Using CP2K at the revPBE+D3(BJ) level, we search for the thickness of a film with (110) faces that brings the electron affinity of SrCaPCl (P4/mmm) to 2.22 eV within 0.01 eV. Prior to these calculations, the geometries were relaxed using r2SCAN. The accessible settings are limited to 6.1, 9.1, 12.1 and 15.2 Å.

The first run, at 6.1 Å, gives 2.01 eV.

Here the first setting, taken from one end of the range, gave too low a result. Consequently, the search moves to 9.1 Å, which gives 2.12 eV.

Moving further in the same direction, we run at 12.1 Å and obtain 2.22 eV.

This lies within the tolerance of the target, so the search ends after three runs.